Calculations with r2SCAN in the unnamed plane-wave code determine at which biaxial strain in the (100) plane the volume per atom of TaWAs2 (Pmm2) reaches 16.31 Å³ within 0.03 Å³. The accessible settings are limited to -3.6, -2.4, -1.2 and 0 %.

A first run at 0 % gives 16.73 Å³. Because stretching a crystal usually gives it more volume, a value that is too high calls for -2.4 %. This gives 16.31 Å³. This is within tolerance of the target, and the search ends.